To find a crystal with a density of 5.08 g/cm³ (tolerance 0.40 g/cm³) among 13 crystals of space group P4/mmm, we calculated candidates individually with PBE in VASP 6.6.1.

Each candidate's mean atomic mass, known in advance, appears in the table below.

| candidate | mean atomic mass (u) |
|---|---|
| InAgRe2 | 148.78 |
| TiCdSO2 | 44.87 |
| CuPbSe2 | 107.17 |
| HfTi3N4 | 47.26 |
| Fe3Co | 56.62 |
| TiTaMo6 | 100.56 |
| TiNbPb2O6 | 65.12 |
| Fe6SiGe | 54.47 |
| AlCd3 | 91.05 |
| HgGeTeS | 108.22 |
| Mn6AlGe | 53.66 |
| NiIr | 125.46 |
| Sr2TiNbS6 | 50.84 |

Guided by earlier results for crystals of space group P4/mmm, candidates were chosen on the basis that a higher mean atomic mass mostly goes with a higher density among them.

With InAgRe2 as the first candidate, the density is 14.63 g/cm³. Being too high, the value calls for a lower mean atomic mass. For Fe6SiGe, with 54.47 u, the result is 7.73 g/cm³. Next, TiCdSO2 was chosen for its lower mean atomic mass of 44.87 u, since the previous value was too high. It yields 4.94 g/cm³. This crystal is therefore the one sought, and the search ended after three runs.